This section determines, by PBEsol calculations in Quantum ESPRESSO 7.5, the biaxial strain in the (0001) plane that brings the phonon-limited electron mobility at 300 K in the strained plane of GaInN2 (R-3m) to 603 cm²/(V s) within 10 cm²/(V s). The mobility also draws on other calculations: HSE06 bands from VASP, and GGA electron–phonon couplings from Quantum ESPRESSO. Calculations are available only at the following settings: -3, -2, -1 and 0 %.

Run 1: at 0 %, result 570 cm²/(V s). With −1 %, the next run gives 628 cm²/(V s). This setting was chosen because the first run, made at the outermost available setting, gave a value below the target, which leaves settings on one side only. None of the available settings gives a result within the tolerance of the target value. The results for −1 % and 0 %, which are neighbours, enclose 603 cm²/(V s). The closer one belongs to −1 % and amounts to 628 cm²/(V s). Linear interpolation places the target at about −0.6 %.